The question is at which strain along [0001] under uniaxial stress the mean nearest-neighbour distance of GaInN2 (P3m1) reaches 2.0106 Å, within 0.0005 Å. Calculations with PBEsol in VASP are used to answer it. Calculations are available only at -1, -0.5, 0, +0.5 and +1 %.

The initial run is made at 0 % and gives 2.0095 Å.

So far the value is too low. The relevant fact is that stretching a crystal usually moves its atoms apart. Accordingly, +0.5 % is tried next. Its result is 2.0120 Å. The settings 0 % and +0.5 % are neighbours, and their results enclose the target of 2.0106 Å. Both fall outside the tolerance. Of the two, 0 % is closer, with 2.0095 Å. The target would be reached at about +0.22 % on a straight line between them.